**Finding the share of Ti replaced by Zr that gives TiAl (P4/mmm) a desired lattice parameter a**

The question here is at which share of Ti replaced by Zr the lattice parameter a of TiAl (P4/mmm) reaches 2.808 Å, within 0.003 Å. Calculations with PBEsol in the unnamed code are used to answer it. Calculations are available only at the following settings: 0, 6.25, 12.5 and 25 %.

A first calculation at 25 % yields 2.845 Å. Starting at the limit of the range, the first run gave too high a value. The remaining settings all lie on one side of it. Of these, 6.25 % comes next. Its run gives 2.809 Å. This is close enough to 2.808 Å to end the search, which took two runs in total.